The aim is to find, among 10 crystals of space group Cmc2_1 that contain germanium, one with a volume per atom of 23.421 Å³ ± 0.800 Å³. Candidates are calculated one by one with SevenNet-l3i5 in SevenNet 0.13.0.

The mean atomic mass of each candidate is already known. It is listed below.

```
candidate	mean atomic mass (u)
HfGeTe4	127
CuGeO2	42
Li4GeS3O	24
SiGe	50
MgGeO2	32
Ge2N2O	38
Na2GeO3	28
GePbO2	78
Ag2GeS3	64
ZrGeTe4	112
```

Earlier results for crystals of space group Cmc2_1 that contain germanium show that those with a higher mean atomic mass mostly have a larger volume per atom. This guides the choice.

We start with MgGeO2, which gives 12.433 Å³. The result falls short of the target. We move to Ag2GeS3, with a higher mean atomic mass of 64 u, and get 23.060 Å³. This is the crystal sought. The search ends after two runs.